At which biaxial strain in the (001) plane does the in-plane stress of TiO2 (I4_1/amd) come to 2.642 GPa, within 0.600 GPa? The question is addressed by calculations with r2SCAN, carried out in VASP. Runs can be carried out at -2, -1, +1 and +2 %, and at no other settings.

For the first run, at -2 %, the value obtained is -6.077 GPa. It is known that more stretching needs more tensile stress. With the current value too low, the search therefore continues at +1 %, where the result is 3.035 GPa. Since the target of 2.642 GPa is met within the tolerance, the search stops here. Between the runs, interpolation gives about +0.87 % as the setting for exactly 2.642 GPa.